# The pressure at which HfTi2NbSi4 (Pmm2) reaches a chosen lattice parameter b

The task is to find the pressure at which the lattice parameter b of HfTi2NbSi4 (Pmm2) reaches 7.5499 Å, within 0.0030 Å. We answer it with PBE calculations in VASP. Calculations are available only at 0, 3, 6 and 12 GPa, so the answer has to be chosen from among these settings.

We begin at 0 GPa and obtain 7.5933 Å.

The result up to now is too high. It is known that pressure usually shortens the lattice parameters, so the setting should be changed in that sense, and we therefore try 3 GPa, obtaining 7.5693 Å.

Taking the last two runs as points on a straight line puts the target at roughly 5.4 GPa. Running at 6 GPa, as near to that as the settings allow, gives 7.5493 Å.

The result agrees with 7.5499 Å to within the tolerance, and no further runs are needed.